Among 12 crystals that contain selenium, I looked for a minimum direct gap of 1.547 eV to within 0.100 eV, calculating one candidate at a time with G0W0@PBE in VASP. All structures were first relaxed with LDA, and the calculations start from those. The mean atomic mass is already known for all candidates, as listed here:

| candidate | structure | mean atomic mass (u) |
|---|---|---|
| Zn2SeS | P3m1 | 60.4 |
| Sc2SeS2 | I-4m2 | 46.6 |
| ZnCdTeSe | Pmm2 | 96.1 |
| Cd3SeS2 | P3m1 | 80.1 |
| ZnCdSeS | P3m1 | 72.2 |
| LiAlSe2 | R-3m | 48.0 |
| PbSe | rock salt | 143.1 |
| Zn3CdSe3S | R3m | 72.2 |
| ZrHfSe4 | P-4m2 | 97.6 |
| K2Se | antifluorite | 52.4 |
| MgZn2Se3 | P3m1 | 65.3 |
| GaTlSe2 | I4/mcm | 108.0 |

Earlier results offer a useful hint for crystals that contain selenium. Those with a higher mean atomic mass mostly have a smaller minimum direct gap, so I chose with that in mind.

1. First up is Sc2SeS2, with a minimum direct gap of 1.651 eV.
2. Since the value is too high, I chose LiAlSe2, with a mean atomic mass of 48.0 u, which is higher. The result is 3.138 eV.
3. Against the rule of thumb, the result for LiAlSe2 drifted away from the target. The mean atomic mass alone does not decide, and I went on. Since the value is too high, I chose ZnCdTeSe, with a mean atomic mass of 96.1 u, which is higher. The result is 1.438 eV.
4. The result is below the target, so I picked Cd3SeS2, whose mean atomic mass is lower at 80.1 u. It gives 1.495 eV.

This crystal fits the target of 1.547 eV, and I stopped there after four runs.